This memo describes a search among 10 crystals of space group I4/mmm for one with a volume per atom of 19.45 Å³, within 0.90 Å³. Candidates are calculated one by one with PBE in the unnamed plane-wave code.

The mean atomic mass of each candidate is already known and is listed below.

```
candidate  mean atomic mass (u)
Sr3Os                    113.27
As2O                      55.28
Pd2Ir                    135.02
Si2Sn                     58.29
Y3Zr2F                    78.03
In2O                      81.88
BeCd3S2                   68.39
ZnBe2N2                   22.28
La3Ni2O7                  53.84
TaC5                      40.17
```

The selection relies on a trend seen in earlier results for crystals of space group I4/mmm: those with a higher mean atomic mass mostly have a larger volume per atom.

A first calculation, for TaC5, gives 9.15 Å³.

To raise the result, the next crystal has a higher mean atomic mass: Y3Zr2F, at 78.03 u. Its calculation gives 31.24 Å³.

The linear estimate based on the last two results corresponds to a mean atomic mass of approximately 57.82 u. The next candidate is therefore Si2Sn, with 58.29 u, which gives 21.13 Å³.

A straight line through the last two results puts the target at a mean atomic mass of about 55.01 u. Of the remaining candidates, As2O comes nearest (55.28 u), and it gives 19.19 Å³.

This is the crystal that was sought, and the search ends.